We want a crystal with a density of 8.872 g/cm³, to within 0.200 g/cm³, from a list of 11 crystals that contain molybdenum. The calculations, with PBEsol in SIESTA 5.4.2, go one candidate at a time. To guide the choice, the table below gives the mean atomic mass of each candidate, which is known in advance.

\begin{tabular}{lrr}
\hline
candidate & structure & mean atomic mass (u) \\
\hline
NiAg2PtMo4 & Pmm2 & 107 \\
Al5CuWMo & P4/mmm & 60 \\
TiTaMo2Si4 & Pmm2 & 67 \\
Ti3MoSi4 & Pmmm & 44 \\
W2MoSiGe5 & C2 & 95 \\
Al5AgWMo & P4/mmm & 65 \\
Zr3HfMo2N6 & P-3m1 & 61 \\
Ta2Co3Mo3 & Amm2 & 103 \\
ScGa2Mo & Pmm2 & 70 \\
Pt6WMo2 & C2/m & 172 \\
MoAs & I4\_1md & 85 \\
\hline
\end{tabular}

In earlier results for crystals that contain molybdenum, the mean atomic mass and the density have mostly risen together, so that a higher mean atomic mass meant a higher density. The search follows this trend. First in line is ScGa2Mo, with a result of 6.920 g/cm³. Too low, so we move to a higher mean atomic mass. The choice is MoAs, whose mean atomic mass is 85 u, and its result is 8.773 g/cm³. That result lies within the tolerance, which makes this crystal the one being sought. The search ends after two runs.